## Dependence of the minimum direct gap of ScAl2GaN4 (P-42m) on shear strain between [001] and [100]

For ScAl2GaN4 (P-42m), the shear strain between [001] and [100] is sought that gives a minimum direct gap of 5.267 eV to within 0.005 eV. Each setting is evaluated with GLLB-SC in GPAW 26.7.0. The geometries come from an earlier relaxation with PBEsol. Runs can be carried out at 0, +0.75, +1.5 and +2.25 %, and at no other settings.

Starting at 0 %, the calculation returns 5.293 eV. Because the opening run at the extreme end of the range already produced a value above the target, the search could move in one direction only. At +1.5 % the result was 5.234 eV. From a straight line through the latest two points, the target is expected at about +0.66 %. The next run therefore uses +0.75 %, the closest available setting, and yields 5.270 eV. Since the target of 5.267 eV is met within the tolerance, the search stops here.